## Searching among crystals that contain lead for a particular longitudinal speed of sound

Using PET-MAD-S 1.6 in UPET, I searched 10 crystals that contain lead for a longitudinal speed of sound of 3.61 km/s, within 0.04 km/s, one calculation at a time. Before choosing, it helps to look at the volume per atom of the candidates, which earlier calculations have already supplied. The table below gathers them.

```
candidate         volume per atom (Å³)
Cd2PbSe3 (P-3m1)                24.968
SnPb2TeS2 (P3m1)                28.663
CaPbF4 (P2_1/m)                 14.323
ZnPbS2 (R-3m)                   20.962
Ca3La3Pb2 (R-3m)                32.725
SnPb3Se4 (Pm-3m)                29.085
CsPbIF2 (Pmmm)                  31.306
Cs2CdPbF6 (R-3m)                20.010
PtPb3S8 (R-3m)                  25.242
SnPb2S4 (Ama2)                  26.967
```

Earlier results for crystals that contain lead show that those with a larger volume per atom mostly have a lower longitudinal speed of sound, and I used this to guide my choice.

I began with PtPb3S8 and got 3.36 km/s. Since the value is too low, I chose Cs2CdPbF6, with a volume per atom of 20.010 Å³, which is smaller. The result is 3.70 km/s. Drawing a straight line through the last two results, I expect the target near a volume per atom of 21.395 Å³. The closest candidate left is ZnPbS2, at 20.962 Å³, which gives 3.96 km/s. Against the rule of thumb, the result for ZnPbS2 drifted away from the target. The volume per atom alone does not decide, and I went on. Since the value is too high, I chose Cd2PbSe3, with a volume per atom of 24.968 Å³, which is larger. The result is 3.58 km/s. That meets the target of 3.61 km/s, so this crystal is the one.